# Finding the shear strain between [1-100] and [11-20] that gives NbWS4 (P-6m2) the wanted mean nearest-neighbour distance

The question here is at which shear strain between [1-100] and [11-20] the mean nearest-neighbour distance of NbWS4 (P-6m2) reaches 2.4305 Å, within 0.0006 Å. I answer it with calculations using PBE+D3(BJ) in GPAW. The setup allows runs at 0, +1.12, +2.25 and +3.38 %, with no settings in between or beyond these.

Starting at 0 %, the calculation gives 2.4346 Å. The value from the first run, taken at an end of the range, was too high. The settings left to try all lie on the same side of it. Of these, +1.12 % is next, with a result of 2.4309 Å. That is close enough to the target of 2.4305 Å, and the search stops after two runs.